Calculations with PBE in VASP, one candidate at a time, look for an effective hole mass of 1.403 mₑ within 0.070 mₑ among 10 crystals that contain silicon.

Below are the band gaps of all candidates, as calculated earlier.

```
candidate    structure  band gap (eV)
Zr2SiGeO8         Imm2            2.2
SiTeO4            Cmmm            0.3
Lu2SiO5         P2_1/c            4.6
MoSiH2O6           R-3            1.3
HfSiGePbO8         P-1            0.9
SiGe7Sn2C10         C2            1.4
ZrHf2SiO8           P2            3.7
Zr2TiSiO8        I-4m2            3.5
Si2Ge3C5            Cm            0.3
ZrSiN2O             Cm            2.8
```

Among crystals that contain silicon, those with a larger band gap have mostly had a larger effective hole mass in earlier results, which guides the search. First candidate: SiTeO4, 0.500 mₑ. Since the result falls short, the next pick has a larger band gap: SiGe7Sn2C10 at 1.4 eV, yielding 0.360 mₑ. Against the rule of thumb, the result for SiGe7Sn2C10 moved away from the target. Band gap alone does not decide it. Search continues. Since the target is undershot, the next candidate is ZrSiN2O, whose band gap is larger at 2.8 eV, and it returns 1.399 mₑ. This crystal is the one looked for, and the search ends here.